### Finding a target maximum atomic orbital moment in chromium-doped crystals

We search 8 chromium-doped crystals for one with a maximum atomic orbital moment of 0.041 μB, within 0.001 μB. Each candidate is calculated separately with PBEsol+SOC in VASP. Before the calculations, the structures were relaxed with r2SCAN. For each candidate, the maximum atomic spin moment is known from earlier calculations:

| candidate | crystal structure | defect | max. spin moment of an atom (μB) |
|---|---|---|---|
| MgO | rock salt | Cr-doped, cell of 54 atoms | 3.5 |
| Cu2ZnSnS4 | I-4 | Cr-doped, cell of 32 atoms | 3.4 |
| Si | diamond | Cr-doped, cell of 54 atoms | 2.3 |
| Ta2O5 | Cmmm | Cr-doped, cell of 28 atoms | 1.0 |
| Bi2SeO2 | I4/mmm | Cr-doped, cell of 25 atoms | 2.9 |
| Cu | fcc | Cr-doped, cell of 27 atoms | 3.2 |
| ZnS | zinc blende | Cr-doped, cell of 32 atoms | 3.4 |
| MoB2 | P6/mmm | Cr-doped, cell of 24 atoms | 1.6 |

Earlier results for chromium-doped crystals show that a larger maximum atomic spin moment mostly goes with a larger maximum atomic orbital moment. This guides the choice.

We calculate Cr-doped Cu first and get 0.015 μB.

That falls short. A larger maximum atomic spin moment should help, so we take Cr-doped MgO with 3.5 μB. It yields 0.041 μB.

This crystal is the one we were looking for.